Calculations with PBEsol, run in VASP, can tell us at which biaxial strain in the (001) plane the volume per atom of BaFeO3 (cubic perovskite) comes to 11.97 Å³, within a tolerance of 0.01 Å³. The calculations can only be carried out at a fixed set of settings, namely -1, -0.5, 0, +0.5 and +1 %.

A first calculation at 0 % yields 11.90 Å³.

The value so far is too low. Since stretching a crystal usually gives it more volume, the next setting to try is +0.5 %, on the side this points to. It gives 11.97 Å³.

The target of 11.97 Å³ has now been reached closely enough, and the search finishes after two runs.